## Finding the pressure that gives RbPbBr3 (cubic perovskite) the required mean nearest-neighbour distance

Target: a mean nearest-neighbour distance of 3.143 Å for RbPbBr3 (cubic perovskite), within 0.010 Å. Setting varied: pressure. Method: PBE in GPAW 26.7.0. Only the settings 0, 2, 4 and 6 GPa can be used here, so any value in between has to be judged from these runs.

Starting at 6 GPa, we obtain 3.030 Å.

At this point the result is too low. It is known that pressure usually brings the atoms closer together. Following that, the next run uses 4 GPa, and the value there is 3.082 Å.

From a linear estimate through the last two points, the target should be reached at roughly 1.7 GPa. Running at the nearest setting, 2 GPa, gives 3.147 Å.

This falls inside the tolerance, so no further runs are needed. In total the search took three runs.